# Finding a crystal with a given formation energy among crystals that contain bismuth

I search 12 crystals that contain bismuth for a formation energy of −2.09 eV/atom, within 0.08 eV/atom, calculating each candidate in turn with PBE in the unnamed code.

The mean nearest-neighbour distance of each candidate is known from earlier calculations and is listed below.

```
candidate           mean nearest-neighbour distance (Å)
Ca2NbBiO6 (Amm2)                                  2.015
NaBiTeS (Pmm2)                                    2.881
LiGe2BiO6 (P4/mmm)                                2.035
GeBiSbTe4 (I-4m2)                                 3.050
La4BiSb (Cmcm)                                    3.349
LaInBi (I4_1md)                                   3.142
Li4Mg3Bi (Im-3m)                                  2.985
AlBiO3 (R3m)                                      1.956
CuAuSnBi (P3m1)                                   2.739
CuBiCl4 (Cmmm)                                    2.619
Ga4InBi5 (R3m)                                    2.809
KTaBi2O6 (P4mm)                                   2.197
```

The choice follows what earlier results show for crystals that contain bismuth, namely that the formation energy tends to rise with the mean nearest-neighbour distance. My first run is for CuBiCl4, and the result is −0.77 eV/atom. That is too high, so I take a crystal with a smaller mean nearest-neighbour distance next: AlBiO3, whose mean nearest-neighbour distance is 1.956 Å. It gives −2.04 eV/atom. That matches the target of −2.09 eV/atom within the tolerance, and I stop after two runs.